### Pressure and the lattice parameter c of RhIrO4 (Cmmm)

We seek the pressure at which RhIrO4 (Cmmm) has a lattice parameter c of 3.085 Å, within 0.002 Å. The answer comes from PET-OMAD-S calculations in UPET. The available settings are 0, 4, 8, 12 and 16 GPa. No others can be used.

The first run, at 0 GPa, gives 3.117 Å.

A value that is too high calls for a change of setting. Since pressure usually shortens the lattice parameters, the change went toward 4 GPa. This gave 3.109 Å.

By a linear estimate from the last two runs, the target lies near 16.0 GPa. The closest setting is 16 GPa. Its result is 3.086 Å.

This meets the target of 3.085 Å within the tolerance. The search ends after three runs.